Which of 9 crystals that contain oxygen has a Debye temperature of 449.18 K, within 10.00 K? We calculate the Debye temperature for one candidate at a time, with SevenNet-l3i5 in SevenNet. For all candidates the mean atomic mass is known in advance. Here it is:

| candidate | mean atomic mass (u) |
|---|---|
| MgZn2Cd2HgO6 (Cm) | 56.37 |
| Y2AlGaO6 (P-6m2) | 37.05 |
| CaHf4Zn2SnO12 (Immm) | 59.77 |
| W3Ge2SnO15 (Cm) | 50.26 |
| CeZr3O8 (Pm-3m) | 45.15 |
| La8SeS7O4 (Pm) | 73.93 |
| Zr2GeSnO8 (Immm) | 41.81 |
| Mn2SiO4 (spinel) | 28.85 |
| ZnCu2SiO4 (P-3m1) | 35.57 |

Earlier results for crystals that contain oxygen show that those with a higher mean atomic mass mostly have a lower Debye temperature. We use this to guide the choice. La8SeS7O4 goes first. It gives 254.47 K. Below the target. Next comes W3Ge2SnO15, with a lower mean atomic mass of 50.26 u. It gives 448.20 K. This crystal meets the target. No further calculation is needed.